# Locating the biaxial strain in the (11-20) plane at which Al3Sb2As (P3m1) reaches a target mean nearest-neighbour distance

Using UPET 0.3.1 with PET-MAD-S 1.6+D3(BJ), we locate the biaxial strain in the (11-20) plane at which Al3Sb2As (P3m1) reaches a mean nearest-neighbour distance of 2.51 Å to within 0.01 Å. The available settings are limited to -3, -1.5, 0, +1.5 and +3 %.

At 0 %, the first calculation yields 2.56 Å. We know that stretching a crystal usually moves its atoms apart. As the present value is too high, the search continues with −1.5 % and obtains 2.53 Å. A straight line through the last two runs reaches the target at about −2.5 %. The nearest available setting is −3 %, which gives 2.51 Å. This satisfies the tolerance, and the search concludes.